# Which of the films that contain strontium has the wanted band gap

You want to know which of 15 films that contain strontium comes to a band gap of 4.0 eV, give or take 0.2 eV. I work through them one at a time with HSE06 in the unnamed plane-wave code.

Earlier calculations give the mean nearest-neighbour distance for each candidate, listed below.

```
candidate,crystal structure,film,mean nearest-neighbour distance (Å)
SrTa2O6(11-20),P-31m,5.3 Å,1.94
SrAgBiSe3(010),P2_1/m,4.2 Å,2.70
SrGeF6(110),Fm-3m,5.9 Å,1.86
Sr2MgSb2(100),Cmc2_1,4.7 Å,2.95
SrMg2As2(10-11),P-3m1,10.1 Å,2.74
SrAlGaS4(101),P4/nbm,9.2 Å,2.31
SrW2O6(010),C2/m,8.8 Å,1.91
Sr5TeSe4(001),I4/m,6.3 Å,3.10
Sr2ZnAsP(110),Cmc2_1,16.3 Å,2.66
SrCu2SiS4(100),I-42m,15.3 Å,2.28
Sr2SnO4(110),Cmce,7.8 Å,2.10
Ba2SrS3(010),Immm,9.3 Å,3.07
Sr3Al2O6(101),I4/mmm,11.0 Å,2.02
SrNiO3(10-10),P6_3mc,4.6 Å,1.98
Sr2NF(001),Fd-3m,7.9 Å,2.55
```

Earlier results for films that contain strontium show that those with a larger mean nearest-neighbour distance mostly have a smaller band gap, and I use that to guide the choice.

For SrAgBiSe3(010), the first candidate, the band gap comes out at 2.5 eV. That is too low, so I take a crystal with a smaller mean nearest-neighbour distance next: SrAlGaS4(101), whose mean nearest-neighbour distance is 2.31 Å. It gives 3.6 eV. A straight line through the last two results puts the target at a mean nearest-neighbour distance of about 2.17 Å. Of the crystals left, Sr2SnO4(110) comes nearest (2.10 Å), and it gives 3.9 eV. That is within the tolerance, so this is the crystal the search was for.